The task is to identify which of 13 films that contain tin reaches a surface energy of 0.83 J/m² within 0.03 J/m². Calculations with PET-OMat-S in UPET treat one candidate at a time. The mean nearest-neighbour distance of the candidates, as obtained in earlier calculations, is summarised in the following table.

| candidate | crystal structure | film | mean nearest-neighbour distance (Å) |
|---|---|---|---|
| Ge2SnTe2Se(010) | Cm | 6.3 Å | 2.68 |
| Sn2TeSe(11-20) | R-3m | 8.7 Å | 2.86 |
| Ni2AuSn(001) | Cmcm | 4.3 Å | 2.60 |
| NiCuAgSn(110) | F-43m | 6.5 Å | 2.64 |
| BaSn2PbO6(100) | I-42m | 11.7 Å | 2.17 |
| Ni3Sn2(001) | Pnma | 8.2 Å | 2.53 |
| VSnO4(100) | Cmmm | 6.5 Å | 1.91 |
| BaAg2SnSe4(001) | I222 | 4.3 Å | 2.64 |
| Mg2Sn(111) | antifluorite | 3.9 Å | 2.88 |
| HgSnN2(11-20) | P3m1 | 7.1 Å | 2.08 |
| ZnSnN2(11-20) | P-6m2 | 5.4 Å | 2.07 |
| Si6SnC(11-20) | R3m | 3.8 Å | 2.15 |
| SnSiO4(010) | Cmmm | 12.9 Å | 1.86 |

For films that contain tin, earlier results indicate that the mean nearest-neighbour distance and the surface energy mostly move in opposite directions: a larger mean nearest-neighbour distance tends to accompany a smaller value of surface energy. The choice of candidates follows this. For Sn2TeSe(11-20), the first candidate, the calculation gives 0.17 J/m². Too low a value calls for a smaller mean nearest-neighbour distance, so Si6SnC(11-20) (2.15 Å) follows. It gives 0.81 J/m². This crystal matches the target 0.83 J/m², so the search stops here after two runs.